**Selecting from crystals that contain niobium by transverse speed of sound**

Which of 13 crystals that contain niobium has a transverse speed of sound of 2.16 km/s within 0.07 km/s? The transverse speed of sound is calculated with SevenNet-0 in SevenNet 0.13.0, one candidate at a time. From earlier calculations, the candidates have the following volumes per atom.

```
candidate          structure  volume per atom (Å³)
TaNb3C2N2               C2/m                 11.22
CaNbO3      cubic perovskite                 13.27
HfNbFe4                F-43m                 13.81
NbGa10Mo                 R-3                 16.50
NbCrO4                  Cmcm                 13.34
Nb6BiSb                 Pm-3                 19.16
Nb2Co3Mo                R-3m                 13.86
TaNbSiC                  R3m                 14.24
LiTaNbAgO6                R3                 12.04
TiNb2O6                P-3m1                 10.18
HfNbIr6                Fm-3m                 15.33
Nb7Cu6                  R-3m                 15.16
NbW2                  I4/mmm                 16.81
```

Since earlier results for crystals that contain niobium show that a larger volume per atom mostly goes with a lower transverse speed of sound, the choice follows this trend. The first candidate, NbCrO4, gives 2.73 km/s. The value exceeds the target, so HfNbIr6, with a larger volume per atom of 15.33 Å³, comes next and gives 1.77 km/s. Linearly, the last two results point to a volume per atom of about 14.52 Å³. Among the remaining candidates, TaNbSiC (14.24 Å³) is closest. It gives 2.65 km/s. A linear estimate from the last two results places the target at a volume per atom of about 14.85 Å³. The closest remaining candidate is Nb7Cu6, at 15.16 Å³, which gives 2.17 km/s. This result is within tolerance of the target, so this is the crystal sought.